The aim here is to find the pressure for which ScAlP2 (P3m1) has a minimum optical phonon frequency of 67.12 cm⁻¹, to within 0.70 cm⁻¹. Calculations were carried out with VASP at the PBE level. Runs are available at 0, 1, 2 and 4 GPa and at no other settings.

A calculation at 0 GPa gives a value of 73.87 cm⁻¹. Since the first run was made at an extreme setting and the value obtained was too high, the remaining settings all lie on one side. Of these, 2 GPa is the next, and it gives 67.38 cm⁻¹. With 67.38 cm⁻¹ at 2 GPa, the target of 67.12 cm⁻¹ is reached. The search took two runs.